## The strain normal to the plane of WMoS4 (P-6m2) as a function of biaxial strain in the (0001) plane

We searched for the biaxial strain in the (0001) plane that brought the strain normal to the plane of WMoS4 (P-6m2) to 0.4 %, to within 0.1 %, using PET-OMat-S+D3(BJ) calculations in UPET. Only a fixed set of settings was available for the simulations: -2, -1, +1 and +2 %.

At −2 %, the starting point, the result was 0.8 %. The value so far was too high. Since a crystal that is stretched in a plane usually gets thinner across it, the next run used +1 %, which gave −0.4 %. Drawing a straight line through the two latest results suggested about −1.0 %. The nearest setting, −1 %, gave 0.4 %. With that, the target of 0.4 % was met, and the search stopped.

The table that follows records all the runs in the order they took place.

```
strain (%)  normal strain (%)
−2                        0.8
1                        −0.4
−1                        0.4
```